The share of S replaced by Se at which the lattice parameter b of HfSnS4 (single layer) equals 6.41 Å within 0.01 Å is sought. Calculations are carried out with PET-MAD-S 1.6+D3(BJ) in UPET 0.3.1. Runs are possible at the following settings only: 0, 25, 50, 75 and 100 %.

At 100 %, a value of 6.58 Å is obtained in the first run. With the first run made at a limit of the range and its value too high, settings on only one side are left for consideration. 50 % is selected next. The result is 6.45 Å. A straight line through the last two runs reaches the target at about 35 %. The nearest available setting, 25 %, is used next and gives 6.41 Å. The search therefore ends, the target of 6.41 Å having been reached within the tolerance after three runs.